**Which of the crystals that contain hafnium has the wanted mean nearest-neighbour distance?**

Task: among 10 crystals that contain hafnium, find one with a mean nearest-neighbour distance of 1.887 Å, within 0.010 Å. Each candidate is calculated separately with PBEsol in VASP.

The mean atomic mass of each candidate is already known and is listed below:

```
candidate	mean atomic mass (u)
Hf4NbN5 (I4/mmm)	88
Hf3InN4 (Pm-3m)	88
SrZrHfPbO6 (F-43m)	66
Hf2VMn4W (R-3m)	101
HfWO5 (C2/m)	63
MgHfAl4N6 (Cm)	33
HfHgCO (P3m1)	102
Hf2CO (P-3m1)	96
HfVN2 (P4/mmm)	64
Hf2Ti2CN3 (R-3m)	63
```

To pick the next candidate, we use a trend seen in earlier results for crystals that contain hafnium: a higher mean atomic mass mostly comes with a larger mean nearest-neighbour distance. First, Hf2CO is calculated, giving 2.256 Å. Too high. A lower mean atomic mass is needed, so HfWO5 (63 u) is next, giving 1.892 Å. The search among the candidates therefore ends with this crystal, whose result lies within the tolerance.